The goal is a minimum direct gap of 1.447 eV, within 0.050 eV, for SiGe (Pmma), and the setting we vary is the thickness of a hydrogen-capped film with (100) faces. All runs use PBEsol in VASP 6.6.1. Because runs can only be done at 3.9, 5.9, 7.9 and 9.8 Å, the question has to be settled at one of these settings.

The search begins at 7.9 Å, where the value is 1.185 eV.

This is too low, and a single run does not tell us which way to go, so a second run is made at 5.9 Å. It gives 1.468 eV.

That is close enough to the target of 1.447 eV, and no further runs are needed.